# Band gap of Ba2HfTiO6 (Fm-3m) as a function of biaxial strain in the (001) plane

This part of the data set records a search for the biaxial strain in the (001) plane that brings the band gap of Ba2HfTiO6 (Fm-3m) to 2.311 eV, to within 0.009 eV, using calculations with PBEsol in VASP 6.6.1. Because runs are possible only at 0, +0.8, +1.6 and +2.4 %, any setting outside this list lies beyond what the data set can address.

A first calculation at 0 % returns 2.381 eV. The search began at one end of the settings, where the result turned out too high. Only one direction was left open after that, and the following run, at +0.8 %, gave 2.317 eV. That result lies close enough to the target of 2.311 eV, and no further runs were needed.